# Determination of the strain along [100] under uniaxial stress yielding a specified density for W5Si7Ge3 (Fmm2)

Calculations with PET-MAD-S 1.6 in UPET 0.3.1 were used to find the strain along [100] under uniaxial stress at which W5Si7Ge3 (Fmm2) attains a density of 10.51 g/cm³, within 0.02 g/cm³. Runs are restricted to the settings -2, -1, 0, +1 and +2 %.

A first run was made at -2 % and gave 10.83 g/cm³. Because stretching a crystal usually lowers its density, a value that is too high indicates on which side the next setting should lie. Accordingly, 0 % was tried, with a result of 10.66 g/cm³. A straight line through the last two runs reaches the target at about +1.8 %. The nearest available setting, +2 %, gave 10.50 g/cm³. The value agrees with the target of 10.51 g/cm³ within the tolerance, and the search was therefore stopped after three runs.

The runs described above are listed in the following table in the order in which they were performed.

| strain (%) | density (g/cm³) |
|---|---|
| -2 | 10.83 |
| 0 | 10.66 |
| 2 | 10.50 |